## Locating the biaxial strain in the (001) plane that yields a desired Fermi velocity for HfN (rock salt)

Using Quantum ESPRESSO with PBE, we search for the biaxial strain in the (001) plane that brings the Fermi velocity of HfN (rock salt) to 10.780 ×10⁵ m/s within 0.030 ×10⁵ m/s. The crystal structures were relaxed beforehand with PBEsol. Runs can be carried out only at -2.4, -1.2, 0, +1.2 and +2.4 %, with no intermediate settings.

The search begins at 0 %, with a result of 10.999 ×10⁵ m/s.
Too high, but a single point leaves the direction open, so a second run follows at +1.2 %. It yields 10.782 ×10⁵ m/s.
The search is complete after two runs, since this value matches the target within the tolerance.